Using VASP 6.6.1 at the LAK level, we search for the pressure that brings the density of Al2AsP (R3m) to 3.07 g/cm³ within 0.01 g/cm³. The accessible settings are limited to 0, 2, 4 and 8 GPa.

Initially, at 0 GPa, the value is 3.00 g/cm³.

Physical reasoning sets the next step: pressure raises the density. As the value is too low, the search continues at 4 GPa and obtains 3.14 g/cm³.

A straight line through the last two runs reaches the target near 2.0 GPa. The nearest available setting, 2 GPa, gives 3.07 g/cm³.

This value is within the tolerance, and the search stops here after three runs.